The aim was to find which of 15 crystals of three elements had a band gap of 1.20 eV, within 0.10 eV. The band gap was calculated for one candidate at a time with HSE06 in VASP 6.6.1. Before these calculations, the structures had been relaxed with r2SCAN.

The table below lists the known mean atomic mass of each candidate.

```
candidate  structure  mean atomic mass (u)
ZnHg2Te3        Imm2                141.56
Zr2N2O            Cc                 45.29
Cu2GeTe3        Imm2                 97.09
In3As2P        I-4m2                 87.55
NaCdSb          Pnma                 85.72
KZnBi         P4/nmm                104.49
Si6GeC5         P31m                 25.10
Si3Sn3N8          Pm                 39.46
Y2Te2O         P-6m2                 89.80
Mg2TeS         I-42d                 52.07
Mg2CdBi2       P-3m1                115.80
NiCu5Sn2        Pmm2                 76.73
Mg2AgSb      Heusler                 69.56
HfSnO4          R-3m                 60.20
In3P2N         I-4m2                 70.07
```

For crystals of three elements, a higher mean atomic mass had mostly gone with a smaller band gap in earlier results, and this was used to decide which candidate to try.

1. The search began with Mg2CdBi2, which gave 0.00 eV.
2. The result was too low. Next came Y2Te2O, with a lower mean atomic mass of 89.80 u, which gave 1.21 eV.

This one fell within the tolerance and was taken as the result of the search for 1.20 eV.